## Choosing the share of Ti replaced by Hf to tune the density of ZrTi3N4 (C2/m)

Question: which share of Ti replaced by Hf gives ZrTi3N4 (C2/m) a density of 8.060 g/cm³, to within 0.300 g/cm³? Runs with MACE at the MACE-MPA-0 level settle it. The possible settings are 0, 33.3, 66.7 and 100 %, and no others.

The run at 100 % comes first and gives 12.011 g/cm³. With the first run at an extreme setting and its value too high, the search can only continue to one side. 66.7 % gives 10.096 g/cm³. A straight line through the last two runs reaches the target near 31 %. The nearest available setting, 33.3 %, gives 8.103 g/cm³. The result is within tolerance, which ends the search after three runs.